The task was to determine the biaxial strain in the (0001) plane that brings the density of La2PN (R-3m) to 5.88 g/cm³ within 0.02 g/cm³. I used PBE in VASP for this. Runs are possible only at the following settings: -4.5, -3, -1.5 and 0 %.

I began at −1.5 %, which gave 5.99 g/cm³. It is known that stretching a crystal usually lowers its density. As the value was too high, the next run used 0 %, and the result was 5.88 g/cm³. As this is within the tolerance, no further runs were needed. The search took two runs in total.